# Screening crystals that contain aluminium for a target effective electron mass

Which of 13 crystals that contain aluminium has an effective electron mass of 0.37 mₑ, within 0.02 mₑ? Runs with PBE in CP2K 2026.2 test one candidate at a time.

Known values of minimum direct gap from earlier calculations are given in the table for each candidate.

```
candidate	minimum direct gap (eV)
AlB2Sb3 (Imm2)	0.595
LaLuAl2O6 (Pmma)	4.285
Al2GaSb2As (Imm2)	0.424
Al3In2Sb2P3 (Cm)	0.781
AlIn3N4 (Pm)	0.299
AlCuSi2O6 (C2/c)	2.662
AlGa2P3 (C222)	1.775
AlGa2InP4 (Pm)	1.229
Al4SbAs2P (Cm)	0.960
LuYAl2O6 (R3)	5.289
YAl4N5 (I4/m)	2.769
Al7As3P4 (R3m)	2.207
Al2Ge2O7 (C2/c)	3.292
```

Earlier results for crystals that contain aluminium show a trend. Those with a larger minimum direct gap mostly have a larger effective electron mass. This guides the choice of candidates. The search starts with AlGa2P3. Result: 0.19 mₑ. This is too low. The next choice is Al2Ge2O7, whose minimum direct gap is larger, at 3.292 eV. It gives 0.38 mₑ. This crystal meets the target. The search is complete.